**Search over the pressure for a target mean nearest-neighbour distance of TaO2 (P4_2/mnm)**

For TaO2 (P4_2/mnm), the pressure giving a mean nearest-neighbour distance of 1.9843 Å (within 0.0010 Å) is determined by a series of PBEsol runs in VASP 6.6.1. No settings other than 0, 3, 6 and 9 GPa were considered in the runs.

The search is started at 0 GPa, which gives 2.0082 Å. It is known that pressure usually brings the atoms closer together. As the current value is too high, 3 GPa is run next and gives 1.9999 Å. The target is estimated at about 8.6 GPa by a straight line through the last two points. A run at 9 GPa, the nearest available setting, gives 1.9844 Å. The target of 1.9843 Å is met within the tolerance, and the search is stopped.